# Crystals that contain germanium with a prescribed band gap

Calculations with SCAN in VASP, one candidate at a time, are to find which of 10 crystals that contain germanium has a band gap of 3.28 eV within 0.10 eV. The crystal structures had been relaxed beforehand with PBEsol. The table gives the known mean atomic mass of each candidate.

\begin{tabular}{lrr}
\hline
candidate & structure & mean atomic mass (u) \\
\hline
Ge2SiN4 & P2\_1/m & 32.77 \\
CdGeSn4Se3S3 & P2/m & 82.75 \\
SiGe2Sn3C2 & P3m1 & 69.19 \\
GeTe & R3m & 100.11 \\
GeSn2N4 & Pm & 52.30 \\
Ge2SnO6 & C222 & 40.00 \\
Hf2GeO3 & P-6m2 & 79.60 \\
TiGeO4 & P2\_1/c & 30.75 \\
Ge3C & Cm & 57.48 \\
TiGeC2 & P6\_3mc & 36.13 \\
\hline
\end{tabular}

Earlier results for crystals that contain germanium show that those with a higher mean atomic mass mostly have a smaller band gap. The choice of candidate follows this rule. Starting with SiGe2Sn3C2, the result is 0.00 eV. The result is too low, which points to a lower mean atomic mass. The next candidate is therefore Ge2SiN4, with a mean atomic mass of 32.77 u, and it gives 3.22 eV. The crystal sought is thus found, its value meeting the target of 3.28 eV within the tolerance.